### Searching sheets that contain indium for a given band gap

Which of these 12 sheets that contain indium has a band gap of 0.740 eV, within 0.040 eV? We find out by calculating one candidate after another with PBEsol in GPAW.

Earlier calculations give the mean nearest-neighbour distance for each candidate, as follows.

| candidate | mean nearest-neighbour distance (Å) |
|---|---|
| In3Sb3Te3SeS5 | 2.74 |
| InF | 2.31 |
| In2SbBr | 2.91 |
| In2SbCl | 2.83 |
| InGeBiSe4 | 2.71 |
| GaIn2Bi3Te3Se6 | 2.81 |
| GaIn5Te2Se3S | 2.57 |
| In2SbI | 2.95 |
| Al4In2Te3Se3 | 2.54 |
| ScInSb4Se8Br2 | 2.66 |
| GaIn3Te4 | 2.71 |
| Ga5In3Se8 | 2.49 |

Among sheets that contain indium, a larger mean nearest-neighbour distance has mostly gone with a smaller band gap in earlier results, so the search uses that.

We start with InF, which gives 1.774 eV. Too high, so we go to a larger mean nearest-neighbour distance: In3Sb3Te3SeS5 (2.74 Å), which gives 0.751 eV. So this is the crystal we were looking for.